**Candidates from crystals of space group I-42d for a given band gap**

Target: a band gap of 1.052 eV, within 0.090 eV, for one of 13 crystals of space group I-42d. Calculations are done one at a time with WC in FLEUR. Structures used here were first relaxed at the r2SCAN level. Already available for all candidates is the mean atomic mass:

| candidate | mean atomic mass (u) |
|---|---|
| ZnGeP2 | 50.0 |
| GaAgSe2 | 83.9 |
| ScCuS2 | 43.2 |
| CdSiAs2 | 72.6 |
| MgSiP2 | 28.6 |
| MgGeP2 | 39.7 |
| Mg2TeSe | 63.8 |
| CdSiP2 | 50.6 |
| CuBSe2 | 58.1 |
| MgHgTe2 | 120.0 |
| Mg2SeS | 39.9 |
| SiSnAs2 | 74.2 |
| In2AsP | 83.9 |

Guide for the choice: in earlier results for crystals of space group I-42d, a higher mean atomic mass mostly comes with a smaller band gap.

Starting with SiSnAs2, the band gap comes out at 0.000 eV. The result lies below the target. The next candidate therefore has a lower mean atomic mass: ScCuS2, at 43.2 u, which gives 1.098 eV. It meets the target of 1.052 eV. This is the crystal sought.